Which of the crystals that contain zirconium has the wanted effective hole mass?

Question: which of these 9 crystals that contain zirconium reaches an effective hole mass of 1.930 mₑ, within 0.050 mₑ? We answer it with r2SCAN+rVV10 in VASP, one candidate per run. The crystal structures were relaxed beforehand with another method, r2SCAN.

For each candidate, the minimum direct gap is known from earlier work. Here are the values.

| candidate | minimum direct gap (eV) |
|---|---|
| Zr3HfO8 (P1) | 4.582 |
| KLaZr2O6 (I-42m) | 4.209 |
| ZrHfSnO6 (P3m1) | 3.579 |
| CaZrO3 (P4mm) | 4.408 |
| Zr3GeO8 (Pmmm) | 1.918 |
| Zr2HfPb3Se9 (P3m1) | 0.620 |
| SrCaZr2O6 (I-42m) | 4.309 |
| Zr2HfPb3S9 (P3m1) | 1.228 |
| ZrHfTiO6 (P3m1) | 2.367 |

For crystals that contain zirconium, earlier results show that a larger minimum direct gap mostly goes with a larger effective hole mass. We use this to pick the next candidate. The first candidate is Zr2HfPb3Se9. The calculation gives 0.642 mₑ. Too low. We move to a larger minimum direct gap and choose KLaZr2O6, whose minimum direct gap is 4.209 eV. The result is 1.343 mₑ. The result is too low, so we go to a larger minimum direct gap. The next candidate is Zr3HfO8 (minimum direct gap 4.582 eV). We get 1.902 mₑ. This matches the target of 1.930 mₑ. The search ends here.